## Search over strain along [100] under uniaxial stress for the transverse strain of CuBiSCl2 (Cmcm)

This search looks for the strain along [100] under uniaxial stress that gives CuBiSCl2 (Cmcm) a transverse strain of 0.366 %, with a tolerance of 0.080 %. All runs use PET-OMat-S+D3(BJ) in UPET. Runs are available only at -2, -1, +1 and +2 %.

A first calculation at +1 % yields -0.350 %. It is known that a crystal that is stretched in one direction usually shrinks across it. The value so far being too low, -1 % was chosen next and gave 0.403 %. This is within the tolerance. The search ends after two runs. The runs, interpolated, put exactly 0.366 % at about -0.90 %.